**A search over pressure for a given volume per atom in LaLuAl2O6 (P4/mmm)**

The aim here is a volume per atom of 10.03 Å³ for LaLuAl2O6 (P4/mmm), accurate to 0.02 Å³, and the setting to vary is the pressure. All runs use PBEsol in VASP. It is worth stating the constraint explicitly: the only settings available for runs are 0, 2.5, 5, 7.5 and 10 GPa.

We begin at 7.5 GPa and obtain 9.92 Å³. The value so far is too low. Since pressure lowers the volume per atom, the next setting should lie on the side this indicates, and so we take 5 GPa, which gives 10.03 Å³. That meets the tolerance, and we can stop after two runs.